Finding the biaxial strain in the (001) plane that gives W (bcc) its target mean nearest-neighbour distance

This memo tracks a search: for W (bcc), what biaxial strain in the (001) plane brings the mean nearest-neighbour distance to 2.774 Å within 0.002 Å? Each run uses PBE in CP2K. We can run the calculations at -2, -1, 0, +1 and +2 % and at no other settings.

Starting point: 0 %, which gives 2.751 Å. So far the result is too low. We know that stretching a crystal usually moves its atoms apart, so that points to +1 % as the next setting. It gives 2.762 Å. A straight line through the last two runs reaches the target at about +2.1 %. The nearest available setting is +2 %, which gives 2.774 Å. That result is within the tolerance, which wraps up the search after three runs.